Dependence of the density of GaInAs2 (P3m1) on biaxial strain in the (0001) plane

Target: a density of 5.44 g/cm³ for GaInAs2 (P3m1), to within 0.01 g/cm³. Variable: biaxial strain in the (0001) plane. Calculations: revTPSS, VASP 6.6.1. Calculations are available only at -1.5, -1, -0.5 and 0 %.

The first run, at 0 %, gives 5.40 g/cm³. It is known that stretching a crystal usually lowers its density. As the value so far is too low, the search continued with -1 %. The result was 5.48 g/cm³. The straight line through the previous two results meets the target at roughly -0.50 %, so the next run is at -0.5 %, the closest setting available. It gives 5.44 g/cm³. This meets the target: at -0.5 %, the value is 5.44 g/cm³. The search took three runs.